I searched for the strain along [110] under uniaxial stress at which the calculated maximum zone-centre phonon frequency without LO shift of NbP (I4_1md) equals 394.28 cm⁻¹ within 0.70 cm⁻¹. All runs used PBEsol in GPAW. Only a fixed set of settings could be run, namely -3, -2, -1 and 0 %.

I began at 0 %, which gave 391.26 cm⁻¹. Since the first result, taken at the outermost setting, was too low, only one direction was left to explore. The next run used -2 % and returned 394.14 cm⁻¹. This falls within the tolerance, and the search was complete.